# Selecting from crystals that contain sulfur by minimum direct gap

Calculations with r2SCAN+rVV10+SOC in the unnamed plane-wave code, done for one candidate at a time, are used to find which of 9 crystals that contain sulfur has a minimum direct gap of 2.69 eV, within 0.06 eV.

The mean atomic mass, already known, is listed for each candidate below.

```
candidate          mean atomic mass (u)
Bi2Te2S (R-3m)                   141.04
WS2 (P6_3/mmc)                    82.65
ScInS2 (P6_3/mmc)                 55.97
InS (P6_3/mmc)                    73.44
PbBi2Te2S2 (R-3m)                134.93
MoS2 (P6_3/mmc)                   53.36
WSeS (P-6m2)                      98.29
Mg2GaAgS4 (I-42m)                 44.31
Ga3InS4 (P3m1)                    56.53
```

Guiding the choice is a trend seen in earlier results for crystals that contain sulfur: a higher mean atomic mass mostly goes with a smaller minimum direct gap.

For Ga3InS4, the first candidate, the result is 1.77 eV. For MoS2, chosen for its lower mean atomic mass of 53.36 u after a result that was too low, the calculation gives 1.71 eV. Against the rule of thumb, MoS2 moved the result away from the target. Clearly the mean atomic mass is not the only factor, and the search goes on. Since the result is too low, the next candidate has a lower mean atomic mass. Mg2GaAgS4, with 44.31 u, gives 2.71 eV. With this crystal found, the search is complete after three runs.